The target is a lattice parameter a of 3.27 Å for Nb (bcc), to within 0.01 Å. Runs with PBEsol in VASP 6.6.1 at different values of the share of Nb replaced by W are used to locate it. Only the settings 0, 25, 50, 75 and 100 % were available for the runs.

The initial setting is 50 %, and it gives 3.21 Å.

This is too low, and a single run does not show which way to go. A second run at 25 % gives 3.23 Å.

Going further in the same direction, to 0 %, gives 3.27 Å.

This is within the tolerance of the target, so the search ends here.